The task is to find, among 8 crystals that contain tungsten, the one with a formation energy of −0.32 eV/atom within 0.03 eV/atom. Calculations with PET-OMAD-S in UPET treat the candidates one by one. The following table lists the mean atomic mass of each candidate, which is already known.

| candidate | structure | mean atomic mass (u) |
|---|---|---|
| ZrWN | P4/nmm | 96.4 |
| WSb2 | Pa-3 | 142.5 |
| TiW3N4 | P-6m2 | 81.9 |
| WMo3N4 | P-6m2 | 66.0 |
| TaWMo | Fmm2 | 153.6 |
| PtIrW2 | Pmm2 | 188.7 |
| Ti2WMoSe2S2 | P3m1 | 74.7 |
| WMo2N3 | Cmc2_1 | 69.6 |

In earlier results for crystals that contain tungsten, the formation energy is mostly higher when the mean atomic mass is higher. The candidates are chosen with this in mind.

The search starts with WSb2, whose formation energy comes out at 0.80 eV/atom. Too high. A candidate with a lower mean atomic mass follows, namely WMo3N4 at 66.0 u, and yields −0.59 eV/atom. By a linear estimate, the target corresponds to a mean atomic mass of about 80.9 u. Of the candidates left, TiW3N4 with 81.9 u comes closest and returns −0.76 eV/atom. The step to TiW3N4 goes the wrong way despite the rule of thumb. The mean atomic mass guides the search only roughly. Since the value lies below the target, the search picks ZrWN, whose mean atomic mass of 96.4 u is higher. It gives −0.32 eV/atom. This crystal is the one the search looks for, so the search stops here.